**Searching among crystals that contain cadmium for a chosen basal-plane lattice thermal conductivity at 300 K**

Among 12 crystals that contain cadmium, we look for one with a basal-plane lattice thermal conductivity at 300 K of 9.2 W/(m K), within 0.5 W/(m K). The basal-plane lattice thermal conductivity at 300 K is calculated for one candidate at a time with PBEsol in Quantum ESPRESSO.

Each candidate comes with a known mean atomic mass, as listed here.

| candidate | structure | mean atomic mass (u) |
|---|---|---|
| CdAs2 | I4_122 | 87.4 |
| CdTe | wurtzite | 120.0 |
| MgCd2O3 | P3m1 | 49.5 |
| ZnCdSe2 | P-4m2 | 83.9 |
| CdAs2O6 | P-31m | 39.8 |
| Cd2TeS | P-4m2 | 96.1 |
| Cd2TeSe | P-4m2 | 107.8 |
| AlInCdO4 | R3m | 45.5 |
| BeCd2Te2Se | I-4m2 | 94.7 |
| MgCdTe2 | P-4m2 | 98.0 |
| CdCN2 | R-3m | 38.1 |
| CdHgS2 | P3m1 | 94.3 |

For crystals that contain cadmium, earlier results suggest a useful rule: where the mean atomic mass is higher, the basal-plane lattice thermal conductivity at 300 K is mostly lower. This helps decide which candidate to try.

For CdTe, tried first, the basal-plane lattice thermal conductivity at 300 K is 4.6 W/(m K). Too low, so we move to a lower mean atomic mass. The choice is ZnCdSe2, whose mean atomic mass is 83.9 u, and its result is 6.9 W/(m K). A straight line through the last two results puts the target at a mean atomic mass of about 47.8 u. Of the candidates left, MgCd2O3 comes nearest (49.5 u), and it gives 14.2 W/(m K). No crystal turns up at the end of this search. What the calculations have shown, combined with the rule used to pick candidates, is that the right mean atomic mass should fall between 49.5 u and 83.9 u. None of the candidates still untested has a value in that interval. Among the three runs carried out, ZnCdSe2 came nearest, at 6.9 W/(m K).